**Which pressure gives CsBr (rock salt) the wanted mean nearest-neighbour distance**

The target was a mean nearest-neighbour distance of 3.594 Å for CsBr (rock salt), within 0.009 Å, reached by varying the pressure. The calculations used PBEsol in VASP. Runs were possible only at 0, 1, 2 and 3 GPa.

The search started at 3 GPa, which gave 3.417 Å.

It is known that pressure usually brings the atoms closer together. Because the current value was too low, 1 GPa was chosen next. It gave 3.521 Å.

A linear estimate from the last two runs put the target near −0.4 GPa. The run at 0 GPa, the closest setting available, gave 3.600 Å.

This was within the tolerance, and the search for 3.594 Å ended after three runs.

Below is the full sequence of runs, given in the order they were performed.

```json
[
  {"pressure (GPa)": 3, "mean nearest-neighbour distance (Å)": 3.417},
  {"pressure (GPa)": 1, "mean nearest-neighbour distance (Å)": 3.521},
  {"pressure (GPa)": 0, "mean nearest-neighbour distance (Å)": 3.600}
]
```